Worked example: a target maximum zone-centre phonon frequency without LO shift among crystals that contain hafnium

Task: search 11 crystals that contain hafnium for a maximum zone-centre phonon frequency without LO shift of 594.9 cm⁻¹ within 20.0 cm⁻¹, running PET-MAD-S 1.6 in UPET for one candidate at a time.

For each candidate, the mean atomic mass is given:

\begin{tabular}{lrr}
\hline
candidate & structure & mean atomic mass (u) \\
\hline
HfMo2N3 & Cm & 68.7 \\
ZrHf4CN4 & R3m & 87.3 \\
HfTiGe2 & P2\_1/m & 92.9 \\
Zr5Hf5Pt6 & Amm2 & 157.4 \\
Zr2Hf3N5 & R-3m & 78.8 \\
ZrHfN2 & P6\_3/mmc & 74.4 \\
ZrHfMo2C4 & C2/m & 63.7 \\
SrHfBi2Sb2 & Aem2 & 154.6 \\
HfTaN2 & P4/nmm & 96.9 \\
HfSi3Ge2C2 & Cm & 54.0 \\
HfTi2Nb2N5 & R-3m & 53.0 \\
\hline
\end{tabular}

Use the trend found earlier for crystals that contain hafnium: a higher mean atomic mass mostly means a lower maximum zone-centre phonon frequency without LO shift. We start with ZrHfMo2C4: 669.3 cm⁻¹. Since the value is too high, ZrHfN2 follows, its mean atomic mass being higher at 74.4 u. It yields 602.4 cm⁻¹. This crystal meets the tolerance and ends the search.